# Which of the crystals of space group P3m1 that contain sulfur has the Debye temperature we want

Here we have 10 crystals of space group P3m1 that contain sulfur, and we want the one whose Debye temperature is 257.7 K, within 5.0 K. We'll compute Debye temperature candidate by candidate with PET-MAD-S 1.6 in UPET 0.3.1.

From earlier calculations we already know the volume per atom for every candidate. The table lists them.

| candidate | volume per atom (Å³) |
|---|---|
| Hg4TeSe2S | 30.24 |
| Cd6SeS5 | 25.90 |
| CuSbS2 | 20.52 |
| Mg4TeSeS2 | 26.06 |
| CdHg2S3 | 25.88 |
| Cd3HgTe2SeS | 31.14 |
| MgZnCd2S4 | 23.20 |
| ZnCdHgS3 | 23.60 |
| Mg2Hg4Se3S3 | 26.81 |
| Mg2Zn4Se3S3 | 22.19 |

In crystals of space group P3m1 that contain sulfur, the trend from earlier results is that the Debye temperature is mostly lower where the volume per atom is larger. We'll let that guide the choice.

We begin with Hg4TeSe2S and get a Debye temperature of 141.5 K.

Since the result is below the target, we pick ZnCdHgS3 with its smaller volume per atom of 23.60 Å³. That gives 211.4 K.

This is too low. A crystal with a smaller volume per atom is next. This is CuSbS2, with a volume per atom of 20.52 Å³. It gives 267.9 K.

From a straight line through the last two results, the target sits at about 21.08 Å³ in volume per atom. Nearest of the remaining candidates is Mg2Zn4Se3S3 (22.19 Å³), which gives 299.9 K.

So Mg2Zn4Se3S3 took us further from the target, even though volume per atom said otherwise. Volume per atom is only a rough guide, and the search continues. Since the result is above the target, we pick MgZnCd2S4 with its larger volume per atom of 23.20 Å³. That gives 261.1 K.

MgZnCd2S4 works, with 261.1 K. We needed five runs to find it.